Target: a mean nearest-neighbour distance of 2.5188 Å for Se (P3_221), within 0.0004 Å, to be reached by adjusting the shear strain between [1-100] and [0001]. Runs use PBE+D3(BJ) in SIESTA 5.4.2. Calculations are available at 0, +2.25, +4.5 and +6.75 % and at no other settings.

The first run, at +6.75 %, gives 2.5140 Å.

Since the first run was at the end of the range and already came out too low, the search can move in one direction only. +4.5 % gives 2.5189 Å.

This is within the tolerance, so the search ends.

Interpolated between runs, the point of exactly 2.5188 Å lies near +4.55 %.